Selection of a crystal with a required density from crystals of space group P4/mmm

This entry records the search for a crystal, among 16 crystals of space group P4/mmm, with a density of 4.619 g/cm³, within 0.300 g/cm³. The density is calculated with PET-OMat-S in UPET, one candidate at a time. Each candidate is listed below with its previously known mean atomic mass.

```
candidate     mean atomic mass (u)
ZrTiCr2N4                       37
Mn6GeSnC2                       54
La2PN                           81
ZrNbCN                          53
GaPt6Sn                        170
Al5Cu3Pt2                       72
AlFeNi2                         50
TaVRh2                         109
Ca4Mn2In2O11                    36
Co2NiSi3                        43
Mn2AuSi                         84
AlGaNi6                         56
AgPd2Sn                        110
Co2RhW                         101
K2NbSbO6                        39
SrCrO2                          43
```

In earlier results for crystals of space group P4/mmm, those with a higher mean atomic mass have, for the most part, a higher density. The selection of candidates takes this into account.

The search begins with ZrNbCN, for which the calculated density is 7.376 g/cm³.

That is too high, so the next candidate has a lower mean atomic mass: Ca4Mn2In2O11, at 36 u. It gives 4.595 g/cm³.

The deviation from the target is within the tolerance, which identifies this crystal as the one sought.